# Finding the biaxial strain in the (0001) plane that gives ZnHgSe2 (P3m1) a chosen density

The question: at which biaxial strain in the (0001) plane does the density of ZnHgSe2 (P3m1) reach 6.80 g/cm³, within 0.01 g/cm³? Calculations with r2SCAN in VASP 6.6.1 answer it. Runs are available only at -0.5, 0, +0.5 and +1 %.

The starting point is +1 %. There the value is 6.67 g/cm³.

At this point the value is too low. A known fact helps here: stretching a crystal usually lowers its density. It points the search toward 0 %. The value for 0 % is 6.75 g/cm³.

A straight line through the last two runs reaches the target at about -0.62 %. The nearest available setting is -0.5 %. It gives 6.80 g/cm³.

That result is close enough to the target of 6.80 g/cm³. The search stops here.